The task is to find which of 8 crystals of space group R-3c has an elastic constant C33 of 230 GPa, within 3 GPa. We calculate the elastic constant C33 for one candidate at a time with PBE in the unnamed code. From earlier calculations we already know the volume per atom of every candidate. The values are collected here:

\begin{tabular}{lr}
\hline
candidate & volume per atom (Å³) \\
\hline
Ga2S3 & 18.7 \\
VBO3 & 9.1 \\
Al2S3 & 17.5 \\
Sr3LiSbO6 & 14.5 \\
LiBiO3 & 12.4 \\
Al2O3 & 8.8 \\
ScInO3 & 12.7 \\
ScGaO3 & 11.9 \\
\hline
\end{tabular}

For crystals of space group R-3c, earlier results suggest that the volume per atom and the elastic constant C33 move in opposite directions: a larger volume per atom mostly means a lower elastic constant C33. The choice of candidate follows this rule. Our first candidate, Al2S3, gives an elastic constant C33 of 178 GPa. Too low. We pick Sr3LiSbO6, whose volume per atom is smaller at 14.5 Å³, and obtain 172 GPa. The result for Sr3LiSbO6 breaks the rule of thumb, a reminder that the volume per atom is not the only factor. The search continues. To bring the result up, we choose LiBiO3, whose volume per atom of 12.4 Å³ is smaller. Its result is 157 GPa. The result for LiBiO3 breaks the rule of thumb, a reminder that the volume per atom is not the only factor. The search continues. To bring the result up, we choose VBO3, whose volume per atom of 9.1 Å³ is smaller. Its result is 231 GPa. This is the one we were looking for, found after four runs.